This search uses PBEsol in VASP to find the pressure at which HgCdTe2 (P3m1) reaches a mean nearest-neighbour distance of 2.777 Å within 0.004 Å. The calculations can only be run at the following settings: 0, 1, 2 and 4 GPa.

We begin at 0 GPa and obtain 2.816 Å.

The result so far is too high. Since pressure usually brings the atoms closer together, the next setting should lie on the side that corrects this, so we ran 2 GPa, which gave 2.776 Å.

This result meets the target within the tolerance, so we stopped the search at this point.